Which of 12 crystals of space group Cm has an electronic permittivity of 4.81, within 0.20? Calculations in the unnamed plane-wave code with PBEsol answer this, one candidate after another. Earlier calculations give the band gap of each candidate. The table lists them.

```json
[
  {"candidate": "Al3Ga2InAsP5", "band gap (eV)": 1.34},
  {"candidate": "Ca5MgSe6", "band gap (eV)": 2.95},
  {"candidate": "B4As3P", "band gap (eV)": 0.93},
  {"candidate": "GaBP2", "band gap (eV)": 0.82},
  {"candidate": "HfTiO4", "band gap (eV)": 3.14},
  {"candidate": "Ba2Sr2CaO5", "band gap (eV)": 2.33},
  {"candidate": "Sc3AlGaN5", "band gap (eV)": 0.59},
  {"candidate": "La4C4S3O", "band gap (eV)": 1.85},
  {"candidate": "Sc2SiGeO7", "band gap (eV)": 4.51},
  {"candidate": "Sc2AlIn2N5", "band gap (eV)": 1.83},
  {"candidate": "Li2MgSiSe3S", "band gap (eV)": 2.35},
  {"candidate": "TaNbGa2O8", "band gap (eV)": 3.71}
]
```

Earlier results for crystals of space group Cm help here. In them, band gap and electronic permittivity mostly move in opposite directions. The choice of candidate follows from this.

The first crystal tried is Ca5MgSe6. The result is 4.12. This is below the target. A smaller band gap should help. Li2MgSiSe3S has a band gap of 2.35 eV, and its result is 4.93. This value is close enough to 4.81. The search is complete after two runs.